# Zn2In2O5 (P6_3/mmc): adjusting biaxial strain in the (0001) plane to reach a prescribed volume per atom

The question addressed is which biaxial strain in the (0001) plane brings the volume per atom of Zn2In2O5 (P6_3/mmc) to 13.041 Å³, within 0.020 Å³. Answers are obtained from PBEsol+D3 calculations carried out in SIESTA. Within this study, a crystal can be evaluated at 0, +1, +2 and +3 % only.

At 0 %, the initial calculation yields 12.915 Å³. The result up to this point is too low. Given that stretching a crystal usually gives it more volume, the setting +2 % is examined next. It gives 13.191 Å³. A linear estimate from the two latest runs gives approximately +0.9 %. The nearest available setting is +1 %, where the result is 13.053 Å³. The target of 13.041 Å³ is thereby met within the tolerance, and the search stops here.